# Finding the strain along [001] under uniaxial stress at which Al3GaAs2P2 (Pm) attains a target band gap

To find the strain along [001] under uniaxial stress that gives Al3GaAs2P2 (Pm) a band gap of 2.14 eV within 0.01 eV, I ran a series of GLLB-SC calculations with GPAW. The geometry of each crystal comes from a prior relaxation with PBEsol. Only a fixed set of settings could be run, namely 0, +0.8, +1.6 and +2.4 %.

The starting point was +2.4 %, where the value came out as 1.95 eV. Since the first result, taken at the outermost setting, was too low, only one direction was left to explore. The next run used +1.6 % and returned 2.05 eV. A linear estimate from the last two results puts the target near +0.88 %. I used the closest available setting, +0.8 %, which gave 2.14 eV. This is within the tolerance, so the search ended there after three runs.